## Target minimum direct gap for AlGa2InO6 (R3): search over strain along [0001] under uniaxial stress

At which strain along [0001] under uniaxial stress does the minimum direct gap of AlGa2InO6 (R3) reach 4.35 eV, within 0.01 eV? Calculations with mBJ in VASP answer this. Before these calculations, each structure was relaxed with PBE. Each run must use one of the following settings: -2, -1, 0, +1 and +2 %.

The first run, at 0 %, gives 4.41 eV.

To find the direction from a result that is too high, a second run is made at +1 %, giving 4.35 eV.

The tolerance is met, which completes the search after two runs.